Finding the biaxial strain in the (001) plane that gives GaN (zinc blende) a chosen band gap

For GaN (zinc blende), we want the biaxial strain in the (001) plane that gives a band gap of 1.36 eV within 0.01 eV. Calculations with PBE in CP2K settle this. We can run the calculations at 0, +0.8, +1.6 and +2.4 %, and at no other settings.

The first run, at 0 %, gives 1.45 eV. An extreme setting was used first, and the result was too high. The remaining candidates all lie on one side of it. Next is +1.6 %, with a result of 1.26 eV.

A straight line through the two latest results hits the target at about +0.76 %. The closest setting is +0.8 %, with a result of 1.36 eV. This result is close enough to 1.36 eV, so we stop here.

The runs described above are listed here in the sequence in which they were done.

| strain (%) | band gap (eV) |
|---|---|
| 0 | 1.45 |
| 1.6 | 1.26 |
| 0.8 | 1.36 |